Among 16 crystals that contain copper, one with a minimum direct gap of 2.58 eV, within 0.08 eV, is sought. Candidates are calculated one at a time with PW91 in SIESTA.

The formation energy of each candidate, known from earlier calculations, is listed below.

| candidate | structure | formation energy (eV/atom) |
|---|---|---|
| AlCuO2 | P6_3/mmc | -2.1126 |
| YTi2CuO6 | Pmn2_1 | -2.8487 |
| GaCuO2 | P6_3/mmc | -1.3284 |
| GaInCu2O4 | P2/m | -1.1962 |
| Na3CuCl4 | P-43m | -1.6292 |
| Na3CuI4 | P-43m | -1.2131 |
| Rb2Ti2Cu2PN3 | Fmm2 | -0.7251 |
| AlCuO2 | R-3m | -2.1126 |
| CuSbS2 | Pnma | -0.2622 |
| ScInCu2O4 | P2/m | -1.7734 |
| BaCu2Se2 | I4/mmm | -0.9137 |
| CuRhO2 | R-3m | -0.6691 |
| BaCu2S2 | I4/mmm | -1.0365 |
| AlInCu2O4 | P2/m | -1.5533 |
| LaCuNCl | R3m | -1.1858 |
| Na3CuBr4 | P-43m | -1.4448 |

In crystals that contain copper, as earlier results show, the minimum direct gap mostly falls as the formation energy rises, being smaller where the formation energy is higher, and the choice follows this.

First, CuRhO2 is calculated, giving 0.96 eV. The result is too low, which points to a lower formation energy. The next candidate is therefore AlCuO2 (P6_3/mmc), with a formation energy of -2.1126 eV/atom, and it gives 2.55 eV. The crystal sought is thus found, its value meeting the target of 2.58 eV within the tolerance.